We want the mean nearest-neighbour distance of Nb2CN (Imm2) to be 2.146 Å, give or take 0.003 Å. The setting we change is the thickness of a film with (100) faces. Each run is an r2SCAN calculation in VASP. The calculations can be done at 4.5, 6, 7.4 and 8.9 Å. No other settings are available.

The first try is at 6 Å, and it gives 2.107 Å. This is below the target. One point alone shows no direction, so we add a run at 8.9 Å. It gives 2.145 Å. This is close enough to the target of 2.146 Å, and we stop after two runs.